To establish the pressure at which the mean nearest-neighbour distance of La4SeS3O4 (Cm) equaled 2.3033 Å to within 0.0010 Å, a series of PBEsol calculations was run in VASP. Only the settings 0, 2, 4 and 6 GPa were available for the calculations.

The first run, at 2 GPa, gave 2.2940 Å. Because pressure usually brings the atoms closer together and the last result was too low, the search proceeded to 0 GPa. This run gave 2.3034 Å. The target of 2.3033 Å was thus met within the tolerance, and no further runs were made. Interpolation between the runs indicated that exactly 2.3033 Å would be reached at about 0.02 GPa.